For Mg10AlAs (Amm2), the volume per atom is to be brought to 21.79 Å³, within 0.02 Å³, by choice of strain along [010] under uniaxial stress. Each run is a calculation with MACE-MPA-0 in MACE 0.3.16. The set of settings for which results can be obtained is limited to -2.4, -1.2, 0, +1.2 and +2.4 %.

A first calculation at 0 % returns 21.71 Å³. With the value too low, the next setting is chosen on the side indicated by physics: stretching a crystal usually gives it more volume. This gives +1.2 %, with the result 21.79 Å³. The result lies within the tolerance, and the search stops here, after two runs.